# Locating the pressure at which NbFeSn2O6 (P4/mmm) reaches the wanted lattice parameter a

Goal: find the pressure at which the lattice parameter a of NbFeSn2O6 (P4/mmm) reaches 3.89 Å, within 0.01 Å. We run PBEsol calculations in VASP 6.6.1. We can run the calculations only at 0, 1.5, 3 and 6 GPa.

Starting point 0 GPa. Result: 3.93 Å. So far the value is too high, and pressure usually shortens the lattice parameters. This points to 1.5 GPa as the next setting. It gives 3.92 Å.

From the last two runs a straight line gives roughly 6.0 GPa. We take 6 GPa as the nearest setting. Result: 3.89 Å. The value is close enough to 3.89 Å, so the search closes after three runs.